The aim was to find which of 13 crystals that contain aluminium had a transverse speed of sound of 2.574 km/s, within 0.060 km/s. The transverse speed of sound was calculated for one candidate at a time with PET-OMat-S in UPET.

Each candidate's volume per atom, as obtained in earlier calculations, is given in the following table.

| candidate | structure | volume per atom (Å³) |
|---|---|---|
| Na2AlGaTe4 | Pc | 35.12 |
| AlGa2As2N | Cm | 18.84 |
| Al4As3P | P3m1 | 22.84 |
| Mn2AlSb | P2_1 | 15.60 |
| Al3Cu | Cu3Au type | 15.04 |
| Al3NiPtRu | C2/m | 13.43 |
| AlIn4Sb4As | Imm2 | 33.76 |
| AlCu2Ag | P-3m1 | 14.26 |
| AlGa2Cd3As3Se3 | Cm | 26.50 |
| V2AlN | P6_3/mmc | 11.80 |
| Al3Ni3Ru2 | Pmm2 | 12.62 |
| Li4Al2Ga4GeSn | Cm | 18.82 |
| AlInAs2 | P-4m2 | 26.37 |

The choice of candidates followed a trend seen in earlier results for crystals that contain aluminium: where the volume per atom was larger, the transverse speed of sound was mostly lower. The search began with Na2AlGaTe4, which gave 1.373 km/s. Too low. A smaller volume per atom was sought, and Al4As3P, at 22.84 Å³, gave 3.539 km/s. Linear estimate of the volume per atom at the target: about 28.31 Å³. Nearest remaining candidate: AlGa2Cd3As3Se3 (26.50 Å³). Result: 2.233 km/s. A straight line through the last two results put the target at a volume per atom of about 25.54 Å³. Of the remaining candidates, AlInAs2 came nearest (26.37 Å³) and gave 2.610 km/s. The match was found here, after four runs.